Finding a crystal with a target volume per atom among crystals that contain iridium

The question is which of 10 crystals that contain iridium has a volume per atom of 14.93 Å³, within 0.40 Å³. The volume per atom was calculated for one candidate at a time, with PBE in VASP. For guidance, the table gives the known mean atomic mass of every candidate.

```
candidate	structure	mean atomic mass (u)
Al3RhIr2	P-3m1	95
HfRh3Ir3As4	Amm2	124
Al3IrW	I4mm	91
HfCo2RhIr3As4	Amm2	116
NiIrRu2	P-6m2	113
Ni3IrSi8	R-3m	49
IrTe2	C2/m	149
La2IrSn4	Amm2	135
Co2NiIrSi8	R3m	49
ScPdIr	Imma	115
```

For crystals that contain iridium, previous results indicate that the mean atomic mass and the volume per atom tend to rise together: where the mean atomic mass is higher, the volume per atom is mostly larger as well. This informs the order of candidates. Starting with La2IrSn4, the result is 27.26 Å³. The value is too high. Moving to a lower mean atomic mass, the next candidate was Ni3IrSi8, with 49 u, and it gave 14.01 Å³. That is too low, so the next candidate should have a higher mean atomic mass: Al3IrW, at 91 u. It gave 14.71 Å³. That matches the target of 14.93 Å³, so this crystal is the one looked for.